Screening of crystals of space group I4_1/amd by maximum zone-centre phonon frequency without LO shift

The aim was to find which of 10 crystals of space group I4_1/amd had a maximum zone-centre phonon frequency without LO shift of 413.3 cm⁻¹, within 30.0 cm⁻¹. The maximum zone-centre phonon frequency without LO shift was calculated with PBEsol in VASP for one candidate at a time.

Values of the volume per atom for each candidate were available from earlier calculations and are listed in the following table.

\begin{tabular}{lr}
\hline
candidate & volume per atom (Å³) \\
\hline
TaBO4 & 8.855 \\
LuNbO4 & 13.651 \\
ZrSnO4 & 13.122 \\
LuVSe4 & 25.931 \\
AuBr & 27.826 \\
CrB & 8.126 \\
Ge2Sn & 26.658 \\
GeO2 & 10.514 \\
AgSn & 20.921 \\
CaHfN2 & 12.605 \\
\hline
\end{tabular}

Earlier work on crystals of space group I4_1/amd had shown a general tendency for a larger volume per atom to accompany a lower maximum zone-centre phonon frequency without LO shift, and the search followed this tendency. Starting with AuBr, the calculation gave 242.8 cm⁻¹. Being too low, the result led to the choice of LuVSe4, a crystal with a smaller volume per atom of 25.931 Å³, which yielded 394.1 cm⁻¹. This result identified the crystal that had been sought, after two runs.